For 8 crystals that contain cadmium, the minimum optical phonon frequency is not yet known. The crystal that reaches 30.33 cm⁻¹, within 1.00 cm⁻¹, is located by calculating the candidates successively with PBE in VASP. The volume per atom of each candidate, known from earlier calculations, is listed in the table below.

```
candidate          volume per atom (Å³)
Cd2HgTe2Se (P3m1)                  34.3
BeCd2HgS4 (Pm)                     22.8
BeCd2HgSe4 (Pm)                    26.4
CdS2 (Pa-3)                        21.9
BeCd2HgTe4 (Pm)                    32.5
Cd2PbSe2S (I-4m2)                  31.8
Na2CdGe (F-43m)                    22.2
Cd4SiSnO8 (F-43m)                  13.4
```

Among crystals that contain cadmium, a larger volume per atom has generally gone together with a lower minimum optical phonon frequency in earlier results, and the search makes use of this. For BeCd2HgTe4, the first candidate, the calculation yields 25.90 cm⁻¹. Being too low, this result points to a crystal with a smaller volume per atom. The choice falls on Cd2PbSe2S (31.8 Å³), which yields 19.82 cm⁻¹. The calculation for Cd2PbSe2S does not follow the rule of thumb, as the result moves away from the target. Other factors besides the volume per atom are evidently involved, and further candidates are considered. Since the value is too low, BeCd2HgSe4 is calculated next, its volume per atom (26.4 Å³) being smaller. The result is 26.40 cm⁻¹. According to a linear estimate, a volume per atom of approximately 23.2 Å³ should meet the target. The nearest of the remaining crystals is BeCd2HgS4, whose volume per atom is 22.8 Å³, and the calculation gives 29.84 cm⁻¹. This crystal therefore meets the requirement, and the search ends.